### Matching a target ionisation energy among films with (110) faces

Among 9 films with (110) faces, we look for a crystal whose ionisation energy equals 6.00 eV within 0.03 eV. Each candidate is calculated in turn with PBEsol in GPAW.

The table below lists the mean nearest-neighbour distance of each candidate from earlier calculations.

| candidate | crystal structure | film | mean nearest-neighbour distance (Å) |
|---|---|---|---|
| LiAgCl2(110) | P4/mmm | 10.7 Å | 2.58 |
| TiSnS4(110) | Imma | 5.0 Å | 2.34 |
| CsCl(110) | rock salt | 9.8 Å | 3.33 |
| SiTe2(110) | I-42d | 11.1 Å | 2.46 |
| ZnO(110) | zinc blende | 8.0 Å | 1.92 |
| CuCl(110) | zinc blende | 16.9 Å | 2.25 |
| GaCuTe2(110) | – | 8 Å, Te at the surface | 2.53 |
| ZnSe(110) | zinc blende | 17.9 Å | 2.42 |
| AlAs(110) | zinc blende | 6.0 Å | 2.45 |

The choice follows a trend from earlier results for films with (110) faces: those with a larger mean nearest-neighbour distance mostly show a lower ionisation energy. Starting with ZnSe(110), we find an ionisation energy of 5.65 eV. Since the result is too low, the next candidate has a smaller mean nearest-neighbour distance. For ZnO(110) (1.92 Å), we obtain 5.99 eV. This crystal is the one sought, and the search ends.